Task: find which of 12 crystals that contain germanium has a transverse speed of sound of 1.94 km/s, within 0.06 km/s. The transverse speed of sound is calculated for one candidate at a time with PET-OMAD-S in UPET.

For each candidate, the mean nearest-neighbour distance from earlier calculations is as follows.

```json
[
  {"candidate": "SiGe2", "structure": "I4_1/amd", "mean nearest-neighbour distance (Å)": 2.401},
  {"candidate": "SiGe5Pb4", "structure": "Imm2", "mean nearest-neighbour distance (Å)": 2.608},
  {"candidate": "Si4Ge4SnC", "structure": "Imm2", "mean nearest-neighbour distance (Å)": 2.299},
  {"candidate": "GeO2", "structure": "P4_12_12", "mean nearest-neighbour distance (Å)": 1.753},
  {"candidate": "ZrPdGe", "structure": "half-Heusler", "mean nearest-neighbour distance (Å)": 2.638},
  {"candidate": "Pd4Ge2SnPb", "structure": "Cc", "mean nearest-neighbour distance (Å)": 2.568},
  {"candidate": "Ni4Si5Ge3", "structure": "P-43m", "mean nearest-neighbour distance (Å)": 2.366},
  {"candidate": "Ge2SnPb", "structure": "P-4m2", "mean nearest-neighbour distance (Å)": 2.680},
  {"candidate": "Li2Ge5", "structure": "P4/mbm", "mean nearest-neighbour distance (Å)": 2.718},
  {"candidate": "Ge3Sn", "structure": "Fmm2", "mean nearest-neighbour distance (Å)": 2.514},
  {"candidate": "Pt2Ir2Si3Ge", "structure": "Pm", "mean nearest-neighbour distance (Å)": 2.414},
  {"candidate": "MgGeO2", "structure": "R-3m", "mean nearest-neighbour distance (Å)": 2.189}
]
```

Earlier results for crystals that contain germanium show that those with a larger mean nearest-neighbour distance mostly have a lower transverse speed of sound. This guides the choice of candidates.

First candidate: Ge2SnPb. Calculated transverse speed of sound: 1.63 km/s.

The value falls short of the target. Next is Pd4Ge2SnPb, which has a smaller mean nearest-neighbour distance (2.568 Å). Result: 1.89 km/s.

That matches the target of 1.94 km/s, so this crystal is the one sought. The search is complete after two runs.